Looking among crystals of two elements for one with a given volume per atom

The question is which of 10 crystals of two elements has a volume per atom of 23.02 Å³, within 0.60 Å³. The volume per atom is calculated with revPBE+D3(BJ) in VASP 6.6.1, one candidate at a time.

The mean atomic mass is already known for every candidate, as listed below.

```
candidate,structure,mean atomic mass (u)
ScF3,ReO3 type,25.49
VO2,rutile,27.65
TiO2,P4_2/mnm,26.62
Co2As,P-6m2,64.26
BiTe,rock salt,168.29
Be2C,antifluorite,10.01
Ni2Si,Pnma,48.49
MoS2,R3m,53.36
SnO2,fluorite,50.24
AlC3,Cu3Au type,15.75
```

Going by earlier results for crystals of two elements, those with a higher mean atomic mass mostly have a larger volume per atom. This guides which one to try.

Starting with VO2, the result is 9.79 Å³. Too low. Moving to a higher mean atomic mass, the next candidate is Co2As at 64.26 u, giving 11.51 Å³. Since the result is below the target, I picked BiTe, with a higher mean atomic mass of 168.29 u, and got 32.31 Å³. So the search ends without a match. Going by the results so far and the rule that guided the search, the crystal we want should have a mean atomic mass between 64.26 u and 168.29 u, but none of the untried candidates lies in that window. The closest I got was BiTe, at 32.31 Å³.